The task is to find, among 13 crystals of the NiAs type, a crystal whose lattice parameter a is 2.695 Å to within 0.070 Å. Each candidate is calculated separately using VASP with PBEsol. For every candidate I already have the mean atomic mass, given in this table.

\begin{tabular}{lr}
\hline
candidate & mean atomic mass (u) \\
\hline
GaSb & 96 \\
SnTe & 123 \\
AlNi & 43 \\
AlI & 77 \\
InS & 73 \\
BeSe & 44 \\
MgTe & 76 \\
PtB & 103 \\
ScTe & 86 \\
NaBi & 116 \\
FeSb & 89 \\
AgBi & 158 \\
CoAg & 83 \\
\hline
\end{tabular}

For crystals of the NiAs type, the lattice parameter a is mostly larger where the mean atomic mass is higher, according to earlier results. This guided my choice. The first calculation, for FeSb, gives 3.950 Å. The value is above the target. I therefore chose BeSe, with its lower mean atomic mass of 44 u, and got 3.486 Å. Since the result is too high, I moved to AlNi, whose mean atomic mass is lower at 43 u. The result is 2.707 Å. This is the crystal I was looking for, so the search ends after three runs.